**Te (P3_221) and its transverse strain: a scan of strain along [1-100] under uniaxial stress**

At which strain along [1-100] under uniaxial stress does the transverse strain of Te (P3_221) come to −0.276 %, within 0.030 %? Calculations with PBE+D3(BJ), run in Quantum ESPRESSO 7.5, are used to find out. Results can only be obtained for -1, -0.5, +0.5 and +1 %.

A first run at +0.5 % yields −0.136 %.

At this stage the result is too high. It is known that a crystal that is stretched in one direction usually shrinks across it, so the search moved to +1 %, which gave −0.269 %.

This meets the target within the tolerance, so the search is complete after two runs.